It is to be determined which of 9 crystals of space group Cmmm reaches a Fermi velocity of 4.870 ×10⁵ m/s, with a tolerance of 0.100 ×10⁵ m/s. The calculations are run one candidate at a time in the unnamed plane-wave code, with r2SCAN+D3(BJ). For each candidate, the mean atomic mass is known beforehand. These values are listed here.

```
candidate  mean atomic mass (u)
TaNb                      136.9
Ta2CuRu                   131.6
TiV                        49.4
NbMo                       94.4
Nb2CuRu                    87.6
TiTa                      114.4
CuRuMo2                    89.1
TiNb                       70.4
NbW                       138.4
```

For crystals of space group Cmmm, earlier results indicate that the Fermi velocity is mostly higher when the mean atomic mass is higher. This trend was applied when selecting candidates.

For TiNb, the first candidate, a Fermi velocity of 3.680 ×10⁵ m/s is calculated.

Too low a value is found, so the search moves to a higher mean atomic mass. For NbMo, with 94.4 u, 7.918 ×10⁵ m/s is obtained.

Following a straight line through the last two results, a mean atomic mass of about 77.1 u should fit. Nb2CuRu, with 87.6 u, is the nearest remaining and gives 4.747 ×10⁵ m/s.

The linear estimate from the last two results is a mean atomic mass of about 87.9 u. The remaining candidate nearest to that is CuRuMo2, at 89.1 u, and it gave 4.865 ×10⁵ m/s.

Since the result lies within the tolerance of the target, the search among the crystals is ended here, after four runs.